Our target is an ionisation energy of 5.07 eV for AlN (P6_3/mmc), within 0.02 eV. We vary the thickness of a film with (10-10) faces and calculate each setting with PBE in GPAW with local orbitals. The answer has to come from a fixed set of settings, because runs are possible only at 5.7, 8.6, 11.5 and 14.3 Å.

We begin at 8.6 Å, which gives 4.79 eV.

We fall short of the target, but one point does not tell us which way to move. A second run at 5.7 Å gives 5.06 eV.

We are now within the tolerance, so no further run is needed. The search takes two runs in total.